Among 11 crystals of space group Pc, I want one whose effective hole mass is 0.352 mₑ, within 0.040 mₑ. I run r2SCAN in VASP 6.6.1, one candidate after another. Known band gaps of the candidates, from earlier calculations:

| candidate | band gap (eV) |
|---|---|
| ZnCd2HgS4 | 1.11 |
| HfTiSe4 | 0.48 |
| Li2AlGaTe4 | 2.15 |
| ZnCd2WN4 | 1.80 |
| HfTiS4 | 0.59 |
| Na2AlGaTe4 | 2.21 |
| Li2AlGaSe4 | 2.98 |
| ZrSnS4 | 0.68 |
| ScTaO4 | 3.46 |
| Ga2Cu2Te3S | 0.37 |
| HfSnS4 | 0.70 |

My choice follows earlier results for crystals of space group Pc, in which the effective hole mass is mostly larger where the band gap is larger.

1. ZrSnS4 comes first. It gives 0.645 mₑ.
2. Too high. Moving to a smaller band gap, the next choice is Ga2Cu2Te3S (0.37 eV), which yields 0.210 mₑ.
3. The last two results, joined by a straight line, point to a band gap of about 0.47 eV. I pick HfTiSe4, at 0.48 eV, and get 0.332 mₑ.

This crystal fits, which ends the search.